For ZnGeN2 (Pna2_1), we vary the biaxial strain in the (001) plane and calculate the effective hole mass with PBEsol in Quantum ESPRESSO 7.5 until it meets 0.489 mₑ, within 0.005 mₑ. We can run calculations only at -3, -1.5, 0, +1.5 and +3 %.

At 0 %, the first calculation yields 0.464 mₑ. Too low, and with only one run the right direction is unclear, so we probe -1.5 %, which returns 0.479 mₑ. A straight line through the two latest results meets the target near -2.5 %, so the next run uses -3 % and returns 0.491 mₑ. This lies within the tolerance of the target, so the search ends here.